# Dependence of the density of Sr2TiO4 (I4/mmm) on pressure

We searched for the pressure at which the density of Sr2TiO4 (I4/mmm) equals 5.20 g/cm³ to within 0.01 g/cm³. All runs used PBEsol as implemented in GPAW 26.7.0. The accessible settings are restricted to 0, 2, 4 and 8 GPa.

The first run, at 0 GPa, gave 5.06 g/cm³.

So far the result is too low. It is known that pressure raises the density. The search therefore moves to 4 GPa. There the value is 5.20 g/cm³. This lies within the tolerance of the target value. No further runs are needed.